At which biaxial strain in the (0001) plane does the volume per atom of Si4GeSn3 (R3m) reach 25.60 Å³, within 0.05 Å³? We answer this with GFN1-xTB calculations in tblite 0.8.0. Runs can be carried out only at -1.6, -0.8, 0, +0.8 and +1.6 %, with no intermediate settings.

The search begins at +1.6 %, with a result of 26.55 Å³. 0 % is chosen next because the value is too high and stretching a crystal usually gives it more volume. This run gives 26.00 Å³.

Drawing a straight line through the last two results points to about −1.16 %. The run at −0.8 %, closest to this, gives 25.75 Å³. The last two results, joined by a straight line, meet the target at roughly −1.28 %. At −1.6 %, the nearest setting, the calculation yields 25.51 Å³. The search ends without a matching setting. Adjacent settings −1.6 % and −0.8 % bracket the target of 25.60 Å³, yet both miss the tolerance. The nearer result belongs to −1.6 % (25.51 Å³), and interpolation gives an estimate of about −1.30 %.

The table below summarizes every run in chronological order.

```
strain (%)  volume per atom (Å³)
1.6                        26.55
0                          26.00
−0.8                       25.75
−1.6                       25.51
```